The task is to find the biaxial strain in the (001) plane at which HfN (zinc blende) has a Fermi velocity of 7.186 ×10⁵ m/s, within 0.009 ×10⁵ m/s. Each trial is a PW91 calculation in VASP 6.6.1. The settings at which a run can be made are -2.4, -1.2, 0, +1.2 and +2.4 %, and none besides.

We begin at −1.2 % and obtain 7.340 ×10⁵ m/s. We are above the target, but with only one point we cannot say which way to move. A run at 0 % gives 7.295 ×10⁵ m/s. A straight line through the last two runs reaches the target at about +2.9 %. The nearest available setting is +2.4 %, which gives 7.188 ×10⁵ m/s. The value is now close enough to 7.186 ×10⁵ m/s, and no further runs are needed.